# Share of Se replaced by Te at which CdHgSeS (P3m1) attains the wanted volume per atom

Sought is the share of Se replaced by Te at which CdHgSeS (P3m1) has a volume per atom of 27.450 Å³, within 0.100 Å³. Calculations with r2SCAN in the unnamed code are used. The settings available for runs are limited to 0, 33.3, 66.7 and 100 %.

At 100 %, a value of 30.305 Å³ is obtained. A result above the target was obtained at the very first setting, which lay at one end of the range. Only one direction was therefore left open, and 66.7 % was run next, giving 29.291 Å³.

Linear estimation from the last two runs gives about 6 %. The run is made at 0 %, the closest available, with the result 27.425 Å³. The target of 27.450 Å³ is thus met within the tolerance, and the search is concluded after three runs.